Among 13 lutetium-doped crystals, I look for one with a substitution energy of 1.2 eV, allowing 0.1 eV either way. Each candidate is calculated separately with PET-MAD-S 1.6 in UPET. The table shows the distance to the site's neighbours of the candidates, taken from earlier calculations.

| candidate | crystal structure | defect | mean distance to neighbours (Å) |
|---|---|---|---|
| YGe3 | Cmcm | Lu-doped, cell of 32 atoms | 3.0077 |
| SrCu4As2 | R-3m | Lu-doped, cell of 28 atoms | 3.2094 |
| BaSrBi6 | P4/mmm | Lu-doped, cell of 32 atoms | 3.4173 |
| YB6 | Pm-3m | Lu-doped, cell of 56 atoms | 3.0084 |
| ThBiSe | P4/nmm | Lu-doped, cell of 24 atoms | 3.2190 |
| ZrSO | P4/nmm | Lu-doped, cell of 24 atoms | 2.2624 |
| MoP | WC type | Lu-doped, cell of 36 atoms | 2.5581 |
| LiInAg2 | Heusler | Lu-doped, cell of 32 atoms | 3.0413 |
| La2Mg17 | R-3m | Lu-doped, cell of 38 atoms | 3.7358 |
| CdS | zinc blende | Lu-doped, cell of 32 atoms | 2.5485 |
| ScB2 | P6/mmm | Lu-doped, cell of 54 atoms | 2.5549 |
| CaMgZn4As4 | P2/m | Lu-doped, cell of 40 atoms | 2.8949 |
| LaBC | I4mm | Lu-doped, cell of 24 atoms | 2.7187 |

Within lutetium-doped crystals, the earlier data show that a larger distance to the site's neighbours usually means a higher substitution energy. This guides which crystal I look at next.

I begin the search with Lu-doped CaMgZn4As4 and obtain a substitution energy of 0.3 eV.

That is too low, so I turn to a crystal with a larger distance to the site's neighbours: Lu-doped ThBiSe, whose distance to the site's neighbours is 3.2190 Å. It gives 0.2 eV.

Contrary to the rule of thumb, Lu-doped ThBiSe takes the value further from the target. Evidently the distance to the site's neighbours does not decide everything, and I continue. To bring the value up, I go to a crystal with a larger distance to the site's neighbours: Lu-doped La2Mg17 (3.7358 Å). It gives 1.2 eV.

This is the crystal I was looking for, so the search ends here.